I went looking among 11 crystals of space group R-3m for one with a band gap of 0.75 eV (tolerance 0.09 eV), running VASP with r2SCAN on one candidate after another. Earlier calculations give the formation energy for each candidate, as follows:

| candidate | formation energy (eV/atom) |
|---|---|
| ZrAl2B6 | -0.28 |
| FeNi | 0.00 |
| CaLaPO | -2.32 |
| CuPF4 | -1.41 |
| YTlSe2 | -1.63 |
| Cs2ClF | -2.53 |
| Mg6SbAs3 | -0.55 |
| Y4Zn2CuIr | -0.52 |
| Sr2NCl | -1.70 |
| CuSbTe2 | -0.01 |
| TiSn3Se8 | -0.59 |

The choice was guided by earlier results on crystals of space group R-3m: those with a higher formation energy mostly have a smaller band gap.

I began with CuSbTe2 and found a band gap of 0.00 eV.

Too low. Next I took Y4Zn2CuIr, whose formation energy is lower (-0.52 eV/atom), and got 0.00 eV.

As the last result was too low, the search moved to a lower formation energy and took TiSn3Se8 (-0.59 eV/atom), giving 0.19 eV.

That was too low. I tried CuPF4 next, with a formation energy of -1.41 eV/atom, which is lower, and found 0.74 eV.

So this is the crystal I was looking for, and I stopped after four runs.